Solution sheet: Debye temperature of crystals of space group P3m1

We look for a crystal with a Debye temperature of 689 K, allowing 20 K. There are 10 candidates, all crystals of space group P3m1. The calculations use SevenNet-l3i5 in SevenNet 0.13.0, one candidate at a time. The candidates and their known mean atomic mass are listed here.

\begin{tabular}{lr}
\hline
candidate & mean atomic mass (u) \\
\hline
Ti2NbP2C & 43.8 \\
ZrHfVN3 & 60.4 \\
Mg4TeSeS2 & 46.0 \\
AlIn3N4 & 53.4 \\
GaAlN2 & 31.2 \\
Cd4Te2SeS & 102.0 \\
Ga2CO & 41.9 \\
Ti3V3Si2C4 & 33.4 \\
ScCuTe2 & 90.9 \\
GeSnPbC & 102.6 \\
\hline
\end{tabular}

Earlier results for crystals of space group P3m1 show that a higher mean atomic mass mostly goes with a lower Debye temperature. We use this to choose.

Start with ScCuTe2. The result is 194 K.

Too low. Next is GaAlN2, whose mean atomic mass is lower (31.2 u). The result is 699 K.

The result meets 689 K. This is the crystal we sought, found after two runs.